The search covers 16 crystals that contain aluminium. Band gap is calculated successively with HSE06@PBE in GPAW until a value within 0.2 eV of 1.1 eV is found. Input structures: relaxed with r2SCAN.

Known values of mean atomic mass for all candidates:

| candidate | structure | mean atomic mass (u) |
|---|---|---|
| GaAlAs2 | R3m | 61.6 |
| Al4Ga2Sb5As | Cm | 77.6 |
| Al5SbAs3P | Cm | 51.2 |
| Al3GaSbAs2P | Pm | 56.7 |
| Al4SbAs3 | Cm | 56.8 |
| YAlF6 | P4/mmm | 28.7 |
| Al3InSb4 | P-43m | 85.4 |
| AlGaInP3 | Cm | 50.7 |
| Al3GaB2N6 | P3m1 | 21.4 |
| LuYAl2O6 | P-3m1 | 41.4 |
| AlGaInN3 | Cm | 42.3 |
| InAlN2 | Cm | 42.5 |
| Al2Ga3InN6 | P31m | 38.5 |
| Al6AsN5 | Cm | 25.6 |
| AlInCdTe4 | I-4 | 109.2 |
| HfAl2PbO6 | P4/mmm | 53.6 |

For crystals that contain aluminium, earlier results indicate that the band gap is mostly smaller where the mean atomic mass is higher. Candidates are selected accordingly.

1. For Al4SbAs3, the first candidate, the calculation gives 1.6 eV.
2. Too high. Next candidate with a higher mean atomic mass: Al4Ga2Sb5As (77.6 u), result 1.1 eV.

This is the crystal being searched for, and the search ends.